## Which of the crystals that contain selenium has the wanted maximum zone-centre phonon frequency without LO shift

This entry searches 15 crystals that contain selenium for one with a maximum zone-centre phonon frequency without LO shift of 605 cm⁻¹, within 20 cm⁻¹. Candidates are calculated one by one with PET-OMat-S in UPET. The table lists the mean atomic mass of all candidates, known beforehand.

| candidate | structure | mean atomic mass (u) |
|---|---|---|
| Ge5SnTe4Se2 | Cm | 96 |
| Cd3Pb2TeSe4 | Cm | 120 |
| ZnCdTeSe | R3m | 96 |
| SrZnTeSe | R3m | 90 |
| CaCdGeSe3 | P-6 | 77 |
| Be4CdSe4S | Imm2 | 50 |
| Pb3Se2S | C2/m | 135 |
| Cd6TeSe2S3 | Cm | 88 |
| Cd6Te3Se2S | P3m1 | 104 |
| MgHgSe2 | R3m | 96 |
| Zn4Be4SeS7 | P3m1 | 38 |
| Zn4Se3S | P-43m | 66 |
| MgZn3Cd3Se7 | R3m | 79 |
| AlGaSe3 | C2/m | 67 |
| MgCd3SeS3 | R3m | 67 |

For crystals that contain selenium, earlier results indicate that the maximum zone-centre phonon frequency without LO shift is mostly lower where the mean atomic mass is higher. The search uses this to decide which candidate to try.

The search starts with Pb3Se2S. The result is 193 cm⁻¹.

Below the target. A lower mean atomic mass is needed, so Zn4Se3S comes next, with 66 u. Its result is 268 cm⁻¹.

The result is below the target. Zn4Be4SeS7 has a lower mean atomic mass (38 u) and is tried next. It gives 600 cm⁻¹.

This crystal meets the target. Done.